We search for the thickness of a film with (101) faces that brings the mean nearest-neighbour distance of FePt (P4/mmm) to 2.6243 Å. The tolerance is 0.0040 Å. All runs use PBEsol in VASP. The runs are limited to 4.4, 8.7, 13.1 and 17.5 Å.

A run at 4.4 Å comes first. It gives 2.5563 Å.

The first run sat at the edge of the available settings. Its value came out too low. All remaining candidates lie on one side, and 13.1 Å is next. It yields 2.6223 Å. The tolerance is met, so the search ends. It took two runs in total.